Finding the strain along [001] under uniaxial stress at which TaNb2C3 (Immm) reaches a target density

Calculations with PET-OMat-S in UPET 0.3.1 are used to determine the strain along [001] under uniaxial stress at which the density of TaNb2C3 (Immm) equals 9.808 g/cm³, within a tolerance of 0.005 g/cm³. The setup permits calculations at -2.25, -1.5, -0.75 and 0 %, and no other values can be chosen.

We begin at -1.5 % and obtain 9.870 g/cm³. The value obtained so far is too high. Since stretching a crystal usually lowers its density, the next run uses 0 %, which gives 9.806 g/cm³. With this value the target of 9.808 g/cm³ is met within the tolerance, and the search is finished.